## Choosing the biaxial strain in the (001) plane that gives Ni5Pt2IrSi8 (Pm) its target mean nearest-neighbour distance

Task: determine the biaxial strain in the (001) plane for which the mean nearest-neighbour distance of Ni5Pt2IrSi8 (Pm) equals 2.2807 Å to within 0.0020 Å, using r2SCAN+rVV10 calculations in the unnamed code. Only -2.4, -1.2, 0, +1.2 and +2.4 % may be used as settings for the runs.

Run 1 at 0 %: 2.2986 Å.

The current result is too high. Given that stretching a crystal usually moves its atoms apart, -1.2 % is the sensible next choice, and it yields 2.2888 Å.

A linear estimate from the last two runs puts the target near -2.2 %. We take the closest setting, -2.4 %, and obtain 2.2800 Å.

The result agrees with the target of 2.2807 Å within the tolerance, so no further runs are needed.